# Search over pressure for a target mean nearest-neighbour distance in GaAl3N4 (Pm-3m)

For GaAl3N4 (Pm-3m), the pressure was sought at which the mean nearest-neighbour distance equals 2.038 Å to within 0.002 Å, using VASP 6.6.1 with PBEsol. Runs can be carried out at 0, 4, 8 and 16 GPa and at no other settings.

The search was started at 0 GPa, where a value of 2.047 Å was obtained. It is known that pressure usually brings the atoms closer together. Because the current value is too high, 4 GPa was chosen next, and it yielded 2.037 Å. This lies within the tolerance, and the search was completed. If exactly 2.038 Å is required, interpolation between the runs gives a setting of about 3.60 GPa.